Tuning the Debye temperature of Cr (bcc) through the share of Cr replaced by W

We determine, through calculations with PBEsol in VASP, the share of Cr replaced by W at which the Debye temperature of Cr (bcc) equals 431.22 K within 10.00 K. Only the settings 0, 25, 50, 75 and 100 % were available for the calculations, and any answer must be drawn from them.

We begin at 75 %, which yields 393.37 K. This is too low, and a single run does not show which way to go, so a second run is made at 50 %. It gives 429.82 K. The value is therefore acceptable, and the search concludes after two runs in total.